This entry records the search for the biaxial strain in the (110) plane at which the density of AlSb (zinc blende) reaches 4.094 g/cm³, within 0.010 g/cm³. Each run is a PET-MAD-S 1.6 calculation performed in UPET. Calculations are available only at the following settings: -1.5, 0, +1.5 and +3 %.

The initial setting is 0 %, and the corresponding result is 4.179 g/cm³. So far the result is too high. It is known that stretching a crystal usually lowers its density. The search therefore moves to +1.5 %, which yields 4.095 g/cm³. This value meets the target of 4.094 g/cm³ within the tolerance, which concludes the search.